### Finding the right pressure for a chosen mean nearest-neighbour distance in MnNi (Amm2)

Calculations with PBEsol, run in GPAW 26.7.0, are used here to find the pressure that brings the mean nearest-neighbour distance of MnNi (Amm2) to 2.444 Å within 0.002 Å. The search is confined to 0, 5, 10 and 15 GPa, as these are the only settings at which runs can be made.

At 0 GPa, the starting point, the result is 2.463 Å.

The result so far is too high, and physics points the way: pressure usually brings the atoms closer together. Moving accordingly to 5 GPa gives 2.445 Å.

That is within the tolerance, so the search ends after two runs.